The aim is the biaxial strain in the (11-20) plane at which ZnHgS2 (P3m1) has a density of 5.97 g/cm³, within 0.01 g/cm³. Runs with r2SCAN in VASP 6.6.1 are used to find it. Runs are available only at 0, +1, +2 and +3 %.

The first run, at 0 %, gives 6.04 g/cm³. It is known that stretching a crystal usually lowers its density. The value so far being too high, +1 % was chosen next and gave 5.99 g/cm³.

The direction was correct, the step too short. A run at +2 % gives 5.92 g/cm³. No available setting meets the target of 5.97 g/cm³. The results for the neighbouring settings +1 % and +2 % bracket it, but both lie outside the tolerance. +1 % comes closest, at 5.99 g/cm³. A straight line between the two results crosses the target near +1.3 %.